# A survey of crystals of space group I-4m2 for a chosen transverse speed of sound

We search among 12 crystals of space group I-4m2 for one whose transverse speed of sound equals 3.3 km/s to within 0.1 km/s. Each candidate is calculated in turn, using MACE-MPA-0 in MACE.

Each candidate's mean nearest-neighbour distance is available from earlier calculations, and the table that follows sets these values side by side.

```json
[
  {"candidate": "AlB2PN2", "mean nearest-neighbour distance (Å)": 1.75},
  {"candidate": "In2CuSbSe2", "mean nearest-neighbour distance (Å)": 2.61},
  {"candidate": "HfTiSiGeO8", "mean nearest-neighbour distance (Å)": 1.76},
  {"candidate": "Al3Ga4As6P", "mean nearest-neighbour distance (Å)": 2.46},
  {"candidate": "In2CuAsSe2", "mean nearest-neighbour distance (Å)": 2.56},
  {"candidate": "AlIn2Sb3", "mean nearest-neighbour distance (Å)": 2.78},
  {"candidate": "In2CuBiSe2", "mean nearest-neighbour distance (Å)": 2.63},
  {"candidate": "ZrHfGe2O8", "mean nearest-neighbour distance (Å)": 1.83},
  {"candidate": "ScTaO4", "mean nearest-neighbour distance (Å)": 2.01},
  {"candidate": "NaAlH4", "mean nearest-neighbour distance (Å)": 1.77},
  {"candidate": "GeSnO4", "mean nearest-neighbour distance (Å)": 1.95},
  {"candidate": "LuTaO4", "mean nearest-neighbour distance (Å)": 2.02}
]
```

For crystals of space group I-4m2, earlier results suggest that the mean nearest-neighbour distance and the transverse speed of sound tend to move in opposite directions: a larger mean nearest-neighbour distance mostly comes with a lower transverse speed of sound. This guides the choice of candidates. Taking ZrHfGe2O8 first, we obtain 3.5 km/s. Being above the target, the result points toward a larger mean nearest-neighbour distance, so we calculate GeSnO4 (1.95 Å) and find 3.3 km/s. This crystal is therefore the one the search was looking for.